Calculations with PBEsol in VASP 6.6.1 are used to locate the pressure at which Zr2HfTiO8 (P2) has a lattice parameter a of 5.52 Å, within 0.01 Å. Calculations are available only at 0, 1.5, 3 and 6 GPa.

The first run, at 0 GPa, gives 5.56 Å. So far the value is too high. It is known that pressure usually shortens the lattice parameters. The next run accordingly used 3 GPa and obtained 5.54 Å. A linear estimate from the last two runs places the target near 6.0 GPa. The closest setting that can be used is 6 GPa, and it yields 5.52 Å. The value falls within the tolerance, which ends the search after three runs.